### Crystals that contain oxygen screened for a target volume per atom

There are 10 crystals that contain oxygen to choose from. The aim is a volume per atom of 10.4 Å³, within 0.1 Å³. Candidates are calculated one after the other with LDA in SIESTA.

The table gives the mean atomic mass of each candidate. These values are known in advance.

| candidate | structure | mean atomic mass (u) |
|---|---|---|
| InAg5BiO6 | P312 | 74 |
| Al3GaPb2O8 | P1 | 50 |
| Ag4SO | P-43m | 80 |
| MgZr4ZnO10 | Amm2 | 38 |
| HfCdO3 | R-3 | 68 |
| LiInO2 | P4/nmm | 38 |
| CuO2 | I4_1/amd | 32 |
| AgNbO3 | P4/mbm | 50 |
| SnO2 | P4_2/nmc | 50 |
| Sr2TaAlO6 | Fm-3m | 48 |

Earlier results for crystals that contain oxygen show a pattern. Those with a higher mean atomic mass mostly have a larger volume per atom. This guides the choice of candidates. The search starts with Ag4SO, which gives 20.3 Å³. Too high. We move to a lower mean atomic mass and select CuO2, with 32 u. There the value is 10.4 Å³. This crystal meets the requirement, and the search ends.